The question is at which share of Sb replaced by P the lattice parameter c of Al2SbAs (R3m) reaches 7.1004 Å, to within 0.0200 Å. We answer it by calculation with PBEsol in GPAW. It is worth stating the constraint explicitly: the only settings available for runs are 0, 33.3, 66.7 and 100 %.

The first run, at 0 %, gives 7.2621 Å. With the first run at one end of the range and its value too high, there is only one direction left to search. 33.3 % comes next and yields 7.1014 Å. That lies within the tolerance of the target, so the search ends here.